How the transverse strain of SrRuO3 (I4/mcm) responds to strain along [001] under uniaxial stress

The aim is to find the strain along [001] under uniaxial stress at which the transverse strain of SrRuO3 (I4/mcm) reaches 0.22 %, within 0.04 %. Calculations with MACE-MPA-0 in MACE answer this. Only the settings -1, -0.5, +0.5 and +1 % were available for the runs.

Run one is at +1 %, with a result of -0.41 %. The value obtained so far is too low. Since a crystal that is stretched in one direction usually shrinks across it, the search moves to -0.5 %. This run gives 0.21 %. The tolerance is met, and the search stops after two runs.